**Dependence of the maximum atomic spin moment of LaNi5 (P6/mmm) on pressure**

The question is which pressure brings the maximum atomic spin moment of LaNi5 (P6/mmm) to 0.290 μB, within 0.004 μB. It is answered by PBEsol calculations carried out with VASP. Runs are available at 0, 4, 8 and 16 GPa and at no intermediate or further settings.

The first calculation is done at 0 GPa and gives 0.306 μB. With the first run at the edge of the range giving too high a value, the search could only move in one direction. 8 GPa was therefore used next and gave 0.269 μB.

A linear estimate based on the last two runs gives 3.5 GPa. This is rounded to the nearest available setting, 4 GPa, which gives 0.288 μB. This is sufficiently close to the target of 0.290 μB, so the search ends after three runs.